The task is to locate the biaxial strain in its plane for which the mean nearest-neighbour distance of TiPdMoSe6 (single layer) equals 2.531 Å, with a tolerance of 0.001 Å. All runs use PBE in Quantum ESPRESSO. Runs can be carried out at -2.4, -1.2, 0, +1.2 and +2.4 %, and at no other settings.

For the first run, at 0 %, the value obtained is 2.526 Å. As the result is too low and stretching a crystal usually moves its atoms apart, the search moves to +2.4 %. That run gives 2.537 Å. According to a linear estimate from the last two runs, the target lies at about +1.1 %. A run at the nearest available setting, +1.2 %, gives 2.532 Å. This lies within the tolerance, and the search ends.